Calculations with LDA in Quantum ESPRESSO 7.5 were used to establish at which biaxial strain in the (11-20) plane the Fermi velocity of BaSi2 (CdI2 type) comes to 5.772 ×10⁵ m/s, with a tolerance of 0.010 ×10⁵ m/s. All structures were relaxed beforehand with r2SCAN, and these geometries were kept for the present calculations. Of all conceivable settings, runs are possible only at -1.5, -0.75, 0, +0.75 and +1.5 %.

The search was started at 0 %, where a value of 5.694 ×10⁵ m/s was obtained. A value below the target was obtained, and one run alone gives no direction, so -1.5 % was tried next, with the result 5.839 ×10⁵ m/s. Joining the last two results by a straight line puts the target at roughly -0.81 %. At -0.75 %, the nearest available setting, the result was 5.771 ×10⁵ m/s. With this result inside the tolerance, the search was concluded after three runs.

All runs described above are listed in the following table in the order in which they were carried out.

```
strain (%)  mean Fermi velocity (×10⁵ m/s)
0                                    5.694
-1.5                                 5.839
-0.75                                5.771
```